This search looks for the biaxial strain in the (001) plane that brings the density of CrW3Mo2N6 (C2/m) to 12.30 g/cm³ within 0.02 g/cm³. All runs use MACE-MPA-0 in MACE 0.3.16. At present, the calculations can be carried out at -1.2, 0, +1.2 and +2.4 % only.

Starting at -1.2 %, the calculation gives 12.61 g/cm³. Our value at this stage is too high, and stretching a crystal usually lowers its density. The next setting is therefore +1.2 %, with a result of 12.31 g/cm³. The search is complete after two runs, since the value meets the tolerance.